Which of 9 films that contain copper has a surface energy of 1.5 J/m², within 0.1 J/m²? We calculate the surface energy one candidate at a time with r2SCAN+D4 in the unnamed plane-wave code.

Previous calculations provide the following values of mean nearest-neighbour distance for the candidates:

```
candidate          crystal structure    film  mean nearest-neighbour distance (Å)
Al3Cu2(11-20)                  P-3m1   6.1 Å                                 2.47
SrCu2O3(100)                    Pmmn   4.0 Å                                 1.93
GaCuO2(11-20)                   R-3m   7.4 Å                                 1.86
LaCuO2(10-10)                   R-3m   6.7 Å                                 1.88
Li4CuAgSb2(11-20)                R3m   9.2 Å                                 2.63
CaCu2S2(11-20)                 P-3m1  15.4 Å                                 2.40
Ba2Cu2O3(100)                   C2/m  12.9 Å                                 1.98
Cu2SiS3(110)                  Cmc2_1   5.4 Å                                 2.14
In2CuAsSe2(100)                I-4m2   8.4 Å                                 2.50
```

Guided by earlier results for films that contain copper, in which the surface energy is mostly lower where the mean nearest-neighbour distance is larger, the search proceeds accordingly.

1. The first candidate is CaCu2S2(11-20), with a surface energy of 0.8 J/m².
2. Too low: the next candidate needs a smaller mean nearest-neighbour distance. GaCuO2(11-20), at 1.86 Å, yields 1.4 J/m².

This is the crystal sought, and the search ends after two runs.